# Finding the strain along [001] under uniaxial stress that gives Al3GaP4 (P-43m) a chosen uniaxial stress

We look for the strain along [001] under uniaxial stress that brings the uniaxial stress of Al3GaP4 (P-43m) to 0.61 GPa, allowing a tolerance of 0.10 GPa. The calculations use PBEsol in the unnamed code. Calculations are available only at -1.5, -0.75, +0.75 and +1.5 %, so the answer has to be one of these settings.

A first calculation at +1.5 % yields 1.34 GPa.

Because more stretching needs more tensile stress and the current value is too high, the search moves to +0.75 %. The result there is 0.66 GPa. We have thus reached 0.61 GPa within the tolerance, and the search finishes here.